I looked for a lattice parameter c of 4.536 Å, within 0.050 Å, among 8 crystals of space group Cmm2 that contain nitrogen. Each candidate was calculated in turn, using rev-vdW-DF2 in VASP. The mean atomic mass is already known for every candidate. Here it is:

\begin{tabular}{lr}
\hline
candidate & mean atomic mass (u) \\
\hline
AlBN2 & 16 \\
B7SbN8 & 19 \\
ScBN2 & 21 \\
InBN2 & 38 \\
Ga7InN8 & 45 \\
ScB7N8 & 15 \\
BSbN2 & 40 \\
InB7N8 & 19 \\
\hline
\end{tabular}

Earlier results help here. For crystals of space group Cmm2 that contain nitrogen, those with a higher mean atomic mass mostly show a larger lattice parameter c. So the mean atomic mass guides the search. B7SbN8 came first, with a result of 4.590 Å. The result was above the target. So I went to a lower mean atomic mass and chose AlBN2 (16 u). That gave 4.977 Å. AlBN2 went the wrong way, despite the rule of thumb. Mean atomic mass clearly isn't the whole story. The search continued. Since the result is above the target, we pick a crystal with a lower mean atomic mass, namely ScB7N8 (15 u). It gives 4.550 Å. That matches 4.536 Å within the tolerance. This is the one. It took three runs.